The task is to pick out, from 9 crystals of space group P6_3mc that contain sulfur, one that has a minimum optical phonon frequency of 64.5 cm⁻¹ within 1.0 cm⁻¹. We calculate the minimum optical phonon frequency for a single candidate at a time with PET-OMat-S, run in UPET. Earlier calculations have already provided the mean nearest-neighbour distance for every candidate, as shown in the table below.

```
candidate	mean nearest-neighbour distance (Å)
ZnHgS2	2.42
HgS	2.60
Cd2TeS	2.65
Zn2SeS	2.39
ZnBeS2	2.18
Mg2TeS	2.55
Zn2TeS	2.45
CuS	2.25
La4CdS6O	2.59
```

We can let earlier results guide the search. Among crystals of space group P6_3mc that contain sulfur, those with a larger mean nearest-neighbour distance have mostly shown a lower minimum optical phonon frequency.

Our first choice is Mg2TeS. Its minimum optical phonon frequency turns out to be 24.6 cm⁻¹. Since the result is too low, the next candidate should have a smaller mean nearest-neighbour distance. ZnBeS2, at 2.18 Å, gives 65.0 cm⁻¹. Since this result falls within the tolerance, we have found the crystal that matches 64.5 cm⁻¹, after two runs.